For InAg6Sn (P4/mmm), we search for the biaxial strain in the (001) plane that gives a volume per atom of 17.98 Å³ within 0.03 Å³. The runs use r2SCAN in the unnamed code. Calculations are available only at -4.5, -3, -1.5 and 0 %.

A first run at 0 % yields 18.62 Å³. The current result is too high. It is known that stretching a crystal usually gives it more volume. The search therefore moves to -3 %, which gives 18.28 Å³.

A straight line through the last two points meets the target near -5.6 %. We take -4.5 %, the nearest setting, which gives 18.00 Å³. It matches the target of 17.98 Å³ within the tolerance. No further runs are needed.